**Finding the biaxial strain in the (100) plane that gives TiGeO4 (Cmmm) its wanted volume per atom**

For TiGeO4 (Cmmm), we search for the biaxial strain in the (100) plane that brings the volume per atom to 10.82 Å³, within 0.03 Å³. Each run uses PBE+U in SIESTA. The available runs use -2, -1, 0, +1 and +2 %, and nothing lies in between.

A first run at 0 % returns 10.47 Å³.

At this point the value is too low. The next run uses +2 %, because stretching a crystal usually gives it more volume, and it gives 10.81 Å³. The search ends here, since the result matches 10.82 Å³ within the tolerance.